Calculations with PBE in GPAW 26.7.0 determine at which biaxial strain in the (100) plane the band gap of Zn5CdO6 (Cm) reaches 0.438 eV, to within 0.004 eV. Calculations are available only at 0, +0.8, +1.6 and +2.4 %.

The search starts at 0 %, which gives 0.449 eV.

An extreme setting was tried first and returned a value above the target. The search continues on the one side left, with +1.6 %, which gives 0.403 eV.

With the target bracketed by 0 % and +1.6 %, the next setting is +0.8 %, which yields 0.437 eV.

The value falls within the tolerance, and no further runs are needed.

An interpolation between runs puts the setting for exactly 0.438 eV near +0.733 %.